To find the strain along [0001] under uniaxial stress at which CoNiO2 (R-3m) has a Fermi velocity of 1.63 ×10⁵ m/s (within 0.01 ×10⁵ m/s), I did a series of PBEsol runs with GPAW. The set-up only allows runs at -0.75, 0, +0.75 and +1.5 %, so I can't check any intermediate values.

A first calculation at 0 % came out at 1.51 ×10⁵ m/s. Too low, then, though from one point there's no telling which way to go. I therefore did a second run at -0.75 %, which came out at 1.45 ×10⁵ m/s. Fitting a straight line to the last two runs points to about +1.50 %. The run at +1.5 %, as close to that as the settings allow, gave 1.63 ×10⁵ m/s. That falls within the tolerance, so no further runs were needed.